# Finding the biaxial strain in the (0001) plane that gives SiGe3Sn2 (P3m1) a wanted mean nearest-neighbour distance

I ask at which biaxial strain in the (0001) plane the mean nearest-neighbour distance of SiGe3Sn2 (P3m1) reaches 2.4900 Å, within 0.0020 Å, and answer it with LDA calculations in CP2K 2026.2. For this question I am restricted to runs at -1, 0, +1 and +2 %.

Beginning with 0 %, I get 2.4828 Å. I next try +2 %, because the current value is too low and stretching a crystal usually moves its atoms apart. The run gives 2.5065 Å.

The linear estimate through the last two points is +0.6 %. Taking the nearest available setting, +1 %, I obtain 2.4945 Å. Since the settings 0 % and +1 % are adjacent and bracket 2.4900 Å without either coming within the tolerance, no setting satisfies the target. I take +1 %, with 2.4945 Å, as the closest result. Linear interpolation between the two suggests about +0.6 %.